Here, r2SCAN+D3(BJ)-ATM calculations in the unnamed plane-wave code locate the share of F replaced by Cl that gives LiF (rock salt) an electronic permittivity of 2.02 to within 0.04. Runs are possible at 0, 25, 50, 75 and 100 % only.

The initial setting is 75 %, and the result is 2.66.

This is above the target. One run does not show which way to move, so a second run follows at 25 %. It gives 2.24.

The step went the right way and stopped short, so the run at 0 %, further along, follows and gives 2.00.

With this result inside the tolerance, the search concludes after three runs.

Interpolation between the runs places exactly 2.02 at about 2.1 %.